Problem: from 11 crystals that contain oxygen, find a crystal with a density of 7.8 g/cm³ (tolerance 0.1 g/cm³). The density is computed with r2SCAN+D3(BJ) in the unnamed code for one candidate at a time.

The search is guided by the mean atomic mass, which is known for all candidates:

| candidate | mean atomic mass (u) |
|---|---|
| AlInS2O (C2) | 44 |
| YIn3O6 (Pc) | 53 |
| Y2Zr2O7 (Fd-3m) | 43 |
| La2ReO5 (P4/n) | 68 |
| RuC3Br2O3 (C2/m) | 38 |
| In2CdGeO6 (P-6m2) | 51 |
| AlGaIn2O6 (R3) | 42 |
| SnO2 (P4_2/nmc) | 50 |
| Al2GaInO6 (R3) | 33 |
| Al2In2S5O (C2) | 46 |
| VO2 (P4_2/mnm) | 28 |

For crystals that contain oxygen, earlier results indicate that a higher mean atomic mass mostly goes with a higher density. The search uses this relation. First, VO2 is calculated, with a density of 4.8 g/cm³. A candidate with a higher mean atomic mass should bring the value up. The next one is In2CdGeO6, whose mean atomic mass is 51 u, and it gives 6.6 g/cm³. Joining the last two results by a straight line gives a mean atomic mass of about 66 u for the target. Among those left, La2ReO5 is closest, at 68 u, and it gives 7.8 g/cm³. With a result this close to 7.8 g/cm³, this crystal is the one looked for, and the search is complete.